Finding the share of Zr replaced by Pb that gives ZrHfCN (R3m) a wanted lattice parameter a

At what share of Zr replaced by Pb does ZrHfCN (R3m) have a lattice parameter a of 3.2398 Å, to within 0.0030 Å? I find out with calculations in VASP, using PBEsol. For this question I am restricted to runs at 0, 6.25, 12.5 and 25 %.

At 25 % the result is 3.2922 Å. The first run used a setting at one end of the available range, and its result was too high. Only the settings on one side of it are left, so I run 12.5 % next. It gives 3.2624 Å. I keep going the same way, to 0 %, since the last step did not go far enough. It yields 3.2402 Å. With this value inside the tolerance, the search is complete after three runs.